At which strain along the line at right angles to a shortest lattice vector under uniaxial stress does the band gap of WMoS4 (single layer) come to 1.82 eV, within 0.01 eV? We answer this with PBEsol calculations in VASP. Calculations can be run at -0.75, 0, +0.75 and +1.5 % and at no other settings.

The first result, at +0.75 %, is 1.79 eV. The value is too low. With one run the direction is unknown, so we try −0.75 %, which gives 1.84 eV. A straight line through the last two runs reaches the target at about −0.15 %. The nearest available setting, 0 %, gives 1.82 eV. This is within tolerance of the target, so the search ends.